This section records a search among 9 crystals that contain phosphorus for one with a minimum direct gap of 1.33 eV, within 0.03 eV. Each candidate was calculated in turn with LDA in GPAW 26.7.0. All calculations start from structures that I relaxed earlier with rVV10. For all candidates, the mean atomic mass was known beforehand. It is listed here.

```
candidate,mean atomic mass (u)
GaB2PN2 (Cm),25
Al2PN (P-6m2),25
GaB3P2N2 (Pmm2),24
Cd2AsPSe6 (R3),80
AlB2PN2 (Cm),18
InB2PN2 (Cm),33
GaP (P6_3/mmc),50
PTeS2 (P1),56
Ga2PI (P3m1),74
```

For crystals that contain phosphorus, earlier results indicate that a higher mean atomic mass mostly goes with a smaller value of minimum direct gap, and I chose the candidates with this in mind.

A first run for Cd2AsPSe6 gives 0.74 eV. The result lies below the target, so the next candidate was InB2PN2, with a lower mean atomic mass of 33 u. Its result is 1.34 eV. This crystal meets the target of 1.33 eV, and I ended the search here.